This entry searches 11 crystals of space group Pm for a band gap of 3.2 eV, allowing a deviation of 0.1 eV. Each candidate is calculated separately with r2SCAN in GPAW. These calculations start from structures that had been relaxed with PBEsol.

The following table gives the mean atomic mass of every candidate, which is available beforehand:

```
candidate   mean atomic mass (u)
CoNi2PdGe4                 71.66
Cd4SeS3                    78.10
YAlGa2As4                  69.38
RbNaH2O2                   23.75
NiCuAgSn                   87.20
Cu3AgRh2                   84.05
AlGa2InSb4                 96.04
Al4SeS3                    35.38
LaYH2O4                    36.73
CoNiSiGe                   54.59
Al2GaInSe6                 71.23
```

For crystals of space group Pm, previous results indicate that the band gap is mostly smaller where the mean atomic mass is higher. The choice of the next candidate is based on this trend.

The search begins with CoNiSiGe. Its band gap is calculated to be 0.0 eV. The value lies below the target. The search therefore turns to Al4SeS3, whose mean atomic mass of 35.38 u is lower, and obtains 2.1 eV. The last two results, joined by a straight line, suggest a mean atomic mass of about 25.32 u. Among the candidates not yet calculated, RbNaH2O2 (23.75 u) is closest. It gives 3.2 eV. This crystal therefore meets the requirement, and the search ends.